### On the biaxial strain in the (100) plane required for a given minimum direct gap of GaAlN2 (Pm)

At what biaxial strain in the (100) plane does the minimum direct gap of GaAlN2 (Pm) reach 1.89 eV, to within 0.03 eV? This question is addressed here by calculations with PBEsol in Quantum ESPRESSO. The set of settings at which calculations were possible is limited to -1.5, -0.75, 0, +0.75 and +1.5 %.

The first calculation, at 0 %, gives 2.31 eV.

Being too high, the first value calls for a second run, since the appropriate direction cannot be inferred from one result. At +0.75 %, the value is 2.11 eV.

Drawing a straight line through the two most recent results suggests about +1.57 %. The run is therefore made at +1.5 %, the nearest available setting, and yields 1.91 eV.

This lies within the tolerance around the target of 1.89 eV, and the search ends after three runs.